Which biaxial strain in the (110) plane gives Ba2RuO4 (I4/mmm) a volume per atom of 15.23 Å³, within 0.05 Å³? We address this with PBE calculations in Quantum ESPRESSO. Calculations are available only at -1.5, 0, +1.5 and +3 %.

Our first run uses 0 % and returns 15.56 Å³. The result to date is too high. The next step follows from the fact that stretching a crystal usually gives it more volume. Setting −1.5 % gives 15.25 Å³. The target, 15.23 Å³, is thus met within the tolerance. In total the search took two runs.